Target: a density of 22.44 g/cm³ for Ir (fcc), give or take 0.01 g/cm³. The setting to find is the pressure. Calculations are done with MACE-MPA-0 in MACE 0.3.16. The available settings are 0, 1.5, 3 and 4.5 GPa. There are no runs at any other setting.

The first run is at 1.5 GPa and gives 22.33 g/cm³. We know that pressure raises the density. With the current value too low, that points to 3 GPa, and the run there gives 22.40 g/cm³.

On a straight line through the last two results, the target sits at about 3.9 GPa. At 4.5 GPa, the nearest setting, we get 22.47 g/cm³. No available setting hits 22.44 g/cm³ within the tolerance. The two neighbours 3 GPa and 4.5 GPa bracket it, and of these 4.5 GPa is closer, at 22.47 g/cm³. Linear interpolation between them puts the target at about 3.9 GPa.